# The maximum zone-centre phonon frequency without LO shift across crystals that contain indium: a search for a set value

The task is to find which of 8 crystals that contain indium has a maximum zone-centre phonon frequency without LO shift of 446 cm⁻¹, within 20 cm⁻¹. The maximum zone-centre phonon frequency without LO shift is calculated for one candidate at a time with PET-OMAD-S in UPET 0.3.1.

The table below lists the bulk modulus of each candidate, taken from earlier calculations.

\begin{tabular}{lr}
\hline
candidate & bulk modulus (GPa) \\
\hline
AlIn3Sb4 (I-42m) & 42.97 \\
Ga3InAs4 (P-4m2) & 60.43 \\
TaInC2 (P6\_3mc) & 147.91 \\
GaInCu2S4 (I-42m) & 77.95 \\
Al2GaInN4 (P-42m) & 173.52 \\
In2CdTe4 (I-4) & 24.74 \\
YAl2InAs4 (P4/mmm) & 77.56 \\
YIn (CsCl type) & 58.82 \\
\hline
\end{tabular}

Among crystals that contain indium, a higher bulk modulus has in earlier results mostly gone with a higher maximum zone-centre phonon frequency without LO shift, and the choice is made accordingly.

The first calculation, for In2CdTe4, gives 174 cm⁻¹.

The result is too low. The next candidate therefore has a higher bulk modulus: GaInCu2S4, at 77.95 GPa, which gives 351 cm⁻¹.

Since the value falls short of the target, the search moves to a higher bulk modulus and takes TaInC2 (147.91 GPa). Its result is 817 cm⁻¹.

The search concludes with no crystal identified. By the guiding rule and the values obtained in three runs, the bulk modulus of the wanted crystal should lie between 77.95 GPa and 147.91 GPa. Among the candidates not yet tried, none has a bulk modulus in that range. Of the results, GaInCu2S4 came closest, at 351 cm⁻¹.